For Mn2Fe3Ni7 (Fmmm), we look for the share of Ni replaced by Ag at which the maximum atomic spin moment equals 3.604 μB within a tolerance of 0.004 μB. The answer is found by running r2SCAN calculations in the unnamed code at several settings. Runs can be carried out at 0, 4.76, 7.14 and 14.29 % and at no other settings.

The initial run is made at 0 % and gives 3.570 μB. The search began at one end of the settings, where the result turned out too low. Only one direction was left open after that, and the following run, at 7.14 %, gave 3.613 μB. From a straight line through the previous two points, the target should lie at about 5.6 %. The run at 4.76 %, the closest setting available, returns 3.604 μB. This meets the target of 3.604 μB within the tolerance, and the search stopped after three runs in total.